## Search over biaxial strain in the (110) plane for the target mean nearest-neighbour distance of PbTiO3 (I4/m)

This memo records a search for the biaxial strain in the (110) plane at which PbTiO3 (I4/m) has a mean nearest-neighbour distance of 1.916 Å, within 0.001 Å, using PBEsol in VASP. The set of permitted settings is -1, 0, +1 and +2 %. Runs outside this set are not possible.

The search starts at -1 %, which gives 1.913 Å.

Status: too low. Because stretching a crystal usually moves its atoms apart, the search moves to 0 %, which yields 1.916 Å.

This satisfies the tolerance, so no further runs are needed. Total: two runs.